Finding a crystal with a chosen band gap among crystals of space group R-3

In this exercise we search among 13 crystals of space group R-3 for one whose band gap is 1.6 eV within 0.2 eV. Each candidate is calculated in turn with LDA in VASP. Before these calculations, the structures were relaxed with r2SCAN, a different method. For each candidate we already know the mean atomic mass, as shown in the following table.

```
candidate,mean atomic mass (u)
Ba2LaRuO6,61
Na2TaNbO6,42
ZnGeO3,37
CaPbO3,59
MnGeO3,35
ScInO3,42
AgBiO3,73
TaNb6N7,60
MgSnO3,38
CaTiO3,27
CaGeO3,32
RbPF6,29
CaSnO3,41
```

Earlier results for crystals of space group R-3 show that mean atomic mass and band gap mostly move in opposite directions, so that a higher mean atomic mass tends to go with a smaller value of band gap. We use this to guide the choice among the candidates. For TaNb6N7, our first candidate, the result is 0.0 eV. The value lies below the target, so the next candidate should have a lower mean atomic mass. We take Na2TaNbO6, with 42 u, and obtain 2.3 eV. Since the result is too high, we choose CaPbO3, whose mean atomic mass of 59 u is higher. The calculation gives 1.6 eV. With this result the search ends, since the crystal matches the target of 1.6 eV.